The aim is to determine at which strain along [100] under uniaxial stress the density of ScAlN2 (P4/mmm) reaches 4.116 g/cm³, within 0.005 g/cm³. This is addressed with calculations at the PET-OMat-S level in UPET 0.3.1. Calculations are available only at -2, -1, 0, +1 and +2 %.

The first run, at +2 %, gives 4.013 g/cm³. Stretching a crystal usually lowers its density, as is known. As the value so far is too low, the search continues with 0 %, which produces 4.064 g/cm³. A straight line through the last two runs reaches the target at about −2.0 %. The nearest available setting lies at −2 %, where the result is 4.118 g/cm³. This satisfies the tolerance. The search therefore ends, having required three runs in total.